The task in this entry is to find the biaxial strain in its plane at which the minimum direct gap of PbPS3 (single layer) comes to 1.5 eV, with a tolerance of 0.1 eV. I use PBEsol in PySCF. Before these calculations I relaxed the crystal structures with a different method, PBE. Only the settings 0, +1, +2 and +4 % are open to calculation.

Beginning with 0 %, I get 2.0 eV.
I began at an extreme setting, and the value came out too high. That leaves the settings on a single side, and of these I take +2 % next. The result is 1.8 eV.
Drawing a straight line through the two latest results, I expect the target at roughly +5.0 %. The nearest setting I can use is +4 %. It gives 1.5 eV.
With this value inside the tolerance, the search is complete after three runs.